# Matching a wanted strain normal to the plane in TiNb3Al2C2 (P-3m1) by changing the biaxial strain in the (0001) plane

The task is to find the biaxial strain in the (0001) plane at which TiNb3Al2C2 (P-3m1) has a strain normal to the plane of 1.3 %, within 0.1 %. I use PET-OMAD-S calculations in UPET for it. I can run the calculations at -2, -1, +1 and +2 % and at no other settings.

My first run is at +1 %. It gives -0.6 %.

At this point the result is too low, and a crystal that is stretched in a plane usually gets thinner across it. That points to -2 %, and the run there gives 1.3 %. This lies within the tolerance, so I stop the search.